### Which of the point defects in crystals that contain cadmium has the wanted change in volume per atom

Here the question is which of 12 point defects in crystals that contain cadmium gives a change in volume per atom of 3.3 %. A deviation of 0.2 % is allowed. The change in volume per atom is calculated candidate by candidate, using PET-OMat-S in UPET. Earlier calculations give the distance to the site's neighbours of each candidate. The table lists them.

| candidate | crystal structure | defect | mean distance to neighbours (Å) |
|---|---|---|---|
| Cd2SnO4 | Pbam | Cu-doped, cell of 28 atoms | 2.2681 |
| Cd2SeS | R3m | Sb-doped, cell of 28 atoms | 2.7555 |
| Zn2Cd2HgS5 | R3m | Te-doped, cell of 30 atoms | 2.7102 |
| CdCu2GeS4 | Pmn2_1 | 6.25% Br | 2.7052 |
| Mg4CdS5 | R3m | 6.67% I | 2.9433 |
| ZnCdHgS3 | P3m1 | Mn-doped, +2% biaxial strain in the (0001) plane, cell of 24 atoms | 2.4856 |
| Zn2Cd3Te5 | Imm2 | 20% Cl | 2.7344 |
| Zn2CdS3 | R3 | P-doped, cell of 24 atoms | 2.3640 |
| Zn3Cd2O5 | R3m | Mg-doped, cell of 30 atoms | 2.0240 |
| BeCdHgSe3 | P3m1 | Ga-doped, cell of 24 atoms | 2.4805 |
| MgZn2Cd3O6 | P3m1 | Al-doped, cell of 36 atoms | 1.8324 |
| MgZnCd2O4 | P3m1 | Al-doped, cell of 32 atoms | 1.8138 |

Earlier results for point defects in crystals that contain cadmium show a trend. Those with a larger distance to the site's neighbours mostly have a larger change in volume per atom. This guides the choice.

The search begins with CdCu2GeS4 with 6.25% Br. The change in volume per atom is 2.2 %. The value is too low. The next crystal, Mg4CdS5 with 6.67% I, has a larger distance to the site's neighbours: 2.9433 Å. It gives 3.4 %. The search ends here. This crystal is the one sought.